Setting the uniaxial stress of CuF2 (Pbca) through the strain along [100] under uniaxial stress

For CuF2 (Pbca), a uniaxial stress of 0.5 GPa is wanted, within 0.1 GPa. The strain along [100] under uniaxial stress that gives it is found from r2SCAN+D3(BJ) calculations in the unnamed plane-wave code. Available settings: -1, -0.5, +0.5 and +1 %. No other settings can be run.

A first run at -0.5 % gives -0.4 GPa.

+0.5 % is chosen next. The reason is that the current value is too low and more stretching needs more tensile stress. The run at +0.5 % gives 0.4 GPa.

This is within the tolerance, and the search ends.